Among 9 films that contain gallium, we look for an ionisation energy of 5.70 eV, within 0.02 eV, and run r2SCAN in GPAW on one candidate at a time.

The following table collects the mean nearest-neighbour distance of the candidates, taken from earlier calculations.

\begin{tabular}{lrrr}
\hline
candidate & crystal structure & film & mean nearest-neighbour distance (Å) \\
\hline
GaP(110) & zinc blende & 9.7 Å & 2.351 \\
Ga2SeS(100) & Pmn2\_1 & 9.3 Å & 2.322 \\
GaIn2Sb2As(11-20) & P3m1 & 8.8 Å & 2.640 \\
LiGaSe2(110) & I-42d & 4.2 Å & 2.471 \\
AlGa2As3(11-20) & P3m1 & 10.0 Å & 2.441 \\
Ga3AlAs4(11-20) & P3m1 & 10.0 Å & 2.435 \\
GaAlAs2(11-20) & P3m1 & 16.0 Å & 2.439 \\
Ga2InAs3(010) & Imm2 & 6.2 Å & 2.482 \\
GaAs(110) & zinc blende & 4.0 Å & 2.396 \\
\hline
\end{tabular}

The search draws on earlier results for films that contain gallium, in which the ionisation energy is mostly lower where the mean nearest-neighbour distance is larger.

The first candidate is LiGaSe2(110), and its ionisation energy comes out as 6.38 eV. Too high. The next candidate, GaIn2Sb2As(11-20), has a larger mean nearest-neighbour distance (2.640 Å) and yields 4.88 eV. The value falls short, so we move to Ga2InAs3(010), with a smaller mean nearest-neighbour distance of 2.482 Å. It returns 5.25 eV. The screening stops at this point. For the target of 5.70 eV, the results so far and the guiding rule call for a mean nearest-neighbour distance between 2.471 Å and 2.482 Å. None of the candidates still untried lies in that interval. Of the crystals computed, Ga2InAs3(010) comes closest, with 5.25 eV.